**Finding the biaxial strain in the (001) plane at which TiSi2O6 (C2) reaches a target volume per atom**

The question addressed is which biaxial strain in the (001) plane gives TiSi2O6 (C2) a volume per atom of 14.555 Å³ to within 0.040 Å³. The answer comes from a series of PBE calculations in VASP. Runs are possible only at the following settings: -3, -2, -1 and 0 %.

The search begins at 0 %, where the calculation gives 15.372 Å³. The value obtained so far is too high. Because stretching a crystal usually gives it more volume, the search moves to -2 %, which gives 14.813 Å³. A linear estimate based on the last two runs gives about -2.9 %, and the run at the nearest available setting, -3 %, results in 14.531 Å³. The value is close enough to the target, and the workflow ends the search at this point.